### Finding the strain along the line at right angles to a shortest lattice vector under uniaxial stress at which TaMoSe4 (single layer) reaches a target mean nearest-neighbour distance

The goal is a mean nearest-neighbour distance of 2.5637 Å for TaMoSe4 (single layer), within 0.0001 Å, by adjusting the strain along the line at right angles to a shortest lattice vector under uniaxial stress. The runs below were done with PET-MAD-S 1.6 in UPET 0.3.1. Of all the settings one might want, only -3, -1.5, 0, +1.5 and +3 % can actually be computed.

The first run, at 0 %, gives 2.5592 Å. Here it helps to recall that stretching a crystal usually moves its atoms apart. The value is currently too low, so the next run uses +3 % and gives 2.5640 Å. The target lies between the results at 0 % and +3 %, so the next run is at +1.5 %, between the two. It gives 2.5637 Å. That falls within the tolerance around the target, which ends the search.